## The lattice parameter a of SrInSn (P6_3/mmc) and the share of In replaced by Al needed to hit the target

To see where the lattice parameter a of SrInSn (P6_3/mmc) comes to 4.65 Å within 0.01 Å, I varied the share of In replaced by Al and calculated each case with PBEsol in VASP. Of all the settings, only 0, 25, 50, 75 and 100 % are open to me for runs.

I started at 25 % and got 4.75 Å.

That is too high, and from one run I couldn't tell which way to go, so I tried 0 % next. It gave 4.80 Å.

A straight line through the last two runs reaches the target at about 75 %. The nearest setting I could use was 75 %, and it gave 4.65 Å.

Close enough to the target, so I stopped here.